We look for the share of Ag replaced by Au that brings the density of InAgIN (I2_12_12_1) to 6.622 g/cm³, within 0.070 g/cm³, using PET-MAD-S 1.6 calculations in UPET. Runs are possible only at the following settings: 0, 25, 50, 75 and 100 %.

The search starts at 50 %, which gives 6.981 g/cm³. The result exceeds the target. A second run, at 75 %, shows the direction and gives 7.355 g/cm³. The last two runs give a linear estimate of about 26 %. At 25 %, the nearest available setting, the result is 6.607 g/cm³. The result is close enough to 6.622 g/cm³, and the search is complete after three runs.